Problem: find one of 10 crystals of two elements with a transverse speed of sound of 2.12 km/s, allowing 0.06 km/s. Calculations use PET-OMat-S in UPET, one candidate at a time.

Values of mean nearest-neighbour distance for the candidates, known from earlier calculations, are given in the table.

| candidate | mean nearest-neighbour distance (Å) |
|---|---|
| Co3Pd (P-6m2) | 2.4889 |
| K4Sb3 (Cmcm) | 3.3127 |
| FeNi3 (Cu3Au type) | 2.4968 |
| MnMo (CsCl type) | 2.5885 |
| Si3Ge7 (Imm2) | 2.4234 |
| NbW4 (I4/mmm) | 2.7632 |
| AgMo (P2_1/m) | 2.6626 |
| PtIr7 (Fmm2) | 2.7263 |
| TaNb (P4/nmm) | 2.8719 |
| Co3Pd2 (P-3m1) | 2.5227 |

In earlier results for crystals of two elements, crystals with a larger mean nearest-neighbour distance mostly have a lower transverse speed of sound. This rule, which applies to crystals of two elements, directs the search.

We begin with FeNi3 and obtain 3.30 km/s. This result is too high. A crystal with a larger mean nearest-neighbour distance is tried next. That is TaNb, with a mean nearest-neighbour distance of 2.8719 Å. It gives 1.10 km/s. From the last two results, a linear estimate gives a mean nearest-neighbour distance of roughly 2.6980 Å. Among the candidates left, PtIr7 is nearest with 2.7263 Å. The result is 2.12 km/s. Since this agrees with the target 2.12 km/s, the crystal sought has been found.